## Target lattice parameter c of Al3InAs2P2 (Pmm2): scan over pressure

Calculations with GFN1-xTB in tblite 0.8.0 were run for Al3InAs2P2 (Pmm2) to find the pressure giving a lattice parameter c of 11.078 Å, within 0.005 Å. Only the settings 0, 0.5, 1 and 1.5 GPa were accessible to the calculations.

We started at 0 GPa, which gave 11.171 Å. Because pressure usually shortens the lattice parameters, a value that was too high pointed towards 1 GPa. The run at 1 GPa gave 11.111 Å.

Drawing a straight line through the last two results gave about 1.55 GPa for the target. The run at 1.5 GPa, the nearest possible setting, gave 11.078 Å. With this result inside the tolerance, the search was complete after three runs.

Below, the runs are listed in the order they were made.

| pressure (GPa) | c (Å) |
|---|---|
| 0 | 11.171 |
| 1 | 11.111 |
| 1.5 | 11.078 |